**Selecting films that contain silicon by their electron affinity: a worked example**

The question is which of 13 films that contain silicon reaches an electron affinity of 5.019 eV, to within 0.070 eV. Each candidate is calculated separately with PBE, using VASP.

From earlier calculations, the band gap of every candidate is already known:

```
candidate	crystal structure	film	band gap (eV)
Si2SnO6(001)	C2/c	5.1 Å	1.8
ZnSiSb2(11-20)	R3m	4.3 Å	0.7
SiO2(001)	rutile	12.1 Å	2.4
Si3Ge4C(11-20)	P3m1	9.5 Å	0.3
Si4GeSn(11-20)	P3m1	8.1 Å, H-capped	1.2
SiGe2(001)	Cmcm	13.1 Å, H-capped	0.4
Si5PbC6(10-10)	P31m	14.4 Å	1.6
LiCuSi4N6(110)	–	9 Å, Cu at the surface	2.6
HfSiC2(11-20)	P6_3mc	6.6 Å	0.9
MgSiN2(010)	Pna2_1	9.7 Å	2.9
Si2SO3(001)	–	7 Å, S at the surface	2.9
VCoSi(110)	half-Heusler	9.6 Å	0.0
Si2GeC(100)	Pmn2_1	6.7 Å	0.6
```

The choice is guided by earlier results for films that contain silicon. In these, the crystals with a larger band gap mostly have a smaller electron affinity. First, Si2SO3(001) is calculated. The result is an electron affinity of 4.176 eV. The value is short of the target, so a crystal with a smaller band gap comes next. For Si2SnO6(001), with 1.8 eV, the result is 5.062 eV. This matches the target of 5.019 eV within the tolerance, so this crystal is the one we are looking for.